Finding the biaxial strain in the (001) plane at which NaPF6 (Fm-3m) reaches a chosen minimum direct gap

This part asks at which biaxial strain in the (001) plane the minimum direct gap of NaPF6 (Fm-3m) comes to 6.93 eV, with a tolerance of 0.01 eV. To answer this, calculations were run with PBEsol in GPAW. Calculations can only be carried out at the following settings: 0, +1.5, +3 and +4.5 %.

A first run is made at 0 %, and it gives 7.17 eV. Since the first result was too high and it came from the setting at the very end of the range, the search had to move in the only direction left. This led to +3 %, which gave 7.00 eV. A straight line through the last two runs reaches the target at about +4.2 %. The nearest setting available is +4.5 %, which gives 6.93 eV. This meets the target of 6.93 eV within the tolerance, and the search ends.